### A survey of films with (11-20) faces in pursuit of a target surface energy

One at a time, 12 films with (11-20) faces are examined with MACE-MPA-0 in MACE to find a crystal whose surface energy comes to 1.2 J/m², within 0.1 J/m². The following table gives the mean nearest-neighbour distance for every candidate, taken from earlier calculations.

```
candidate         crystal structure    film  mean nearest-neighbour distance (Å)
CdSnO3(11-20)                   R3c   5.5 Å                                2.079
Mg5TeS4(11-20)                 R-3m   7.5 Å                                2.509
NaCrSe2(11-20)                 R-3m   3.7 Å                                2.548
KLuF4(11-20)                   R-3m   7.7 Å                                2.220
AlGaO3(11-20)                   R3m   9.2 Å                                1.857
NiRu(11-20)                    R-3m   3.9 Å                                2.457
Si2GeC(11-20)                  P3m1  10.4 Å                                2.016
Li2NbSbO6(11-20)                R-3  10.4 Å                                1.947
Rb4PdPtC4(11-20)              P-3m1  10.7 Å                                2.101
NbVN2(11-20)                   P3m1   6.1 Å                                1.884
AlN(11-20)                 wurtzite   6.2 Å                                1.838
TeO3(11-20)                    R-3c   5.1 Å                                1.890
```

In films with (11-20) faces, as earlier calculations show, a larger mean nearest-neighbour distance mostly coincides with a lower surface energy. The search takes this tendency as its guide.

Calculated first, Si2GeC(11-20) has a surface energy of 0.6 J/m². The last result lies below the target, which points to a crystal with a smaller mean nearest-neighbour distance. AlN(11-20), at 1.838 Å, produces 2.1 J/m². Linear estimation gives a mean nearest-neighbour distance of about 1.945 Å for the target. Among the candidates left, Li2NbSbO6(11-20) lies nearest at 1.947 Å, and its result is 1.0 J/m². The target should lie near a mean nearest-neighbour distance of 1.927 Å, by a straight line through the last two results. TeO3(11-20) has 1.890 Å, the nearest value left. The calculation gives 0.9 J/m². The result for TeO3(11-20) moved away from the target, against the rule of thumb, so the mean nearest-neighbour distance is evidently not all that counts. The search continues. With the value below the target, AlGaO3(11-20) is chosen for its smaller mean nearest-neighbour distance of 1.857 Å. Its result is 1.2 J/m². This crystal fulfils the requirement, and no further candidates need to be examined.